This section follows a search for the pressure that brings the lattice parameter c of GaIn5As3N3 (P3m1) to 18.322 Å, with a tolerance of 0.050 Å, based on MACE-MPA-0 runs in MACE. Runs are available at 0, 5, 10 and 20 GPa and at no other settings, which means the setting in question can only be one of these.

At 0 GPa, the first value obtained is 19.394 Å. It is known that pressure usually shortens the lattice parameters. With the current value too high, this pointed the search toward 10 GPa, and the run there gave 18.737 Å. A linear estimate from the last two results places the target near 16.3 GPa. The closest setting available is 20 GPa, where the value is 18.302 Å. The result is within the tolerance of the target, which concludes the search.